To identify which of 9 crystals of space group Fm-3m has a transverse speed of sound of 2.8 km/s, within 0.1 km/s, candidates are calculated singly with PBEsol in the unnamed code.

Each candidate is listed below with its mean atomic mass, which is already known.

| candidate | mean atomic mass (u) |
|---|---|
| Ca6SiSnN2 | 42 |
| SrCaZr2O6 | 41 |
| Cs2SeBr6 | 92 |
| Sc6Ga2O | 47 |
| Pt7Sn | 186 |
| Y6Al2O | 67 |
| GaCu7 | 64 |
| Sr2TiRuO6 | 42 |
| K2ZrRuO6 | 37 |

The choice of candidates follows a trend seen in earlier results for crystals of space group Fm-3m, where a higher mean atomic mass mostly goes with a lower transverse speed of sound.

The calculation for Cs2SeBr6, chosen first, gives a transverse speed of sound of 1.2 km/s. Too low. Moving to a lower mean atomic mass, the next candidate is K2ZrRuO6 (37 u), with a result of 4.6 km/s. Linear estimation from the last two results places the target near a mean atomic mass of 66 u. The closest remaining candidate is Y6Al2O, at 67 u, which gives 3.0 km/s. The search ends without a match. From the results so far and the rule that guided the search, the wanted crystal should have a mean atomic mass between 67 u and 92 u, but none of the untried candidates lies in that interval. The closest result was that of Y6Al2O, at 3.0 km/s.